Target: formation energy of -1.64 eV/atom for BaZnSeO (Pm), within 0.01 eV/atom. Setting to vary: share of Zn replaced by Cd. Calculations with MACE-MPA-0 in MACE. Settings are limited to 0, 25, 50, 75 and 100 %. Other values cannot be run.

At 25 % the value is -1.67 eV/atom.

Too low. One run does not show which way to go. Second run at 50 %: -1.64 eV/atom. The result is within the tolerance. The search is finished after two runs.